The aim is to find the share of N replaced by C at which the lattice parameter b of Al5GaN6 (Cm) reaches 3.142 Å, to within 0.001 Å. The lattice parameter b is calculated with MACE-MPA-0 in MACE 0.3.16. Calculations are available only at the following settings: 0, 5.56, 8.33 and 16.67 %.

A first calculation at 16.67 % gives 3.160 Å. The first run was made at a setting at one end of the range, and its value was too high, so only settings on one side remain. The next run therefore uses 8.33 %, which gives 3.152 Å. The step was in the right direction but fell short. A run further on, at 5.56 %, yields 3.149 Å. This is closer, but not yet close enough, so 0 % is tried next, further in the same direction. It gives 3.142 Å. That is close enough to 3.142 Å, and no further runs are made. In total four runs were needed.